I looked for the share of Ag replaced by In that brings the lattice parameter c of Ag (hcp) to 4.821 Å, within 0.001 Å, using SevenNet-0 in SevenNet 0.13.0. Runs are limited to 0, 2.78, 4.17 and 6.25 %, and no other settings are available.

The first run, at 4.17 %, gives 4.841 Å. The value is above the target, but a single run doesn't show the direction. A second run at 2.78 % gives 4.833 Å.

The linear estimate from the last two runs is about 0.7 %. I used the nearest available setting, 0 %, and got 4.821 Å. This one is inside the tolerance, which ends the search.